Finding the strain along [010] under uniaxial stress at which TaMoN2 (Imm2) reaches a wanted transverse strain

This search targets a transverse strain of -0.56 % (within 0.06 %) for TaMoN2 (Imm2), varying the strain along [010] under uniaxial stress. All runs use PBEsol in VASP. Runs can be performed at -2.4, -1.2, +1.2 and +2.4 %, but not at any intermediate setting.

We start at -2.4 %, which gives 0.67 %.

Because a crystal that is stretched in one direction usually shrinks across it, a value that is too high points toward -1.2 %. That run gives 0.32 %.

Not far enough yet. Continuing to +1.2 % gives -0.30 %.

By a linear estimate the target lies near +2.2 %. The nearest setting we can use is +2.4 %, which gives -0.58 %.

That result meets the target of -0.56 % within the tolerance, and we stop after four runs.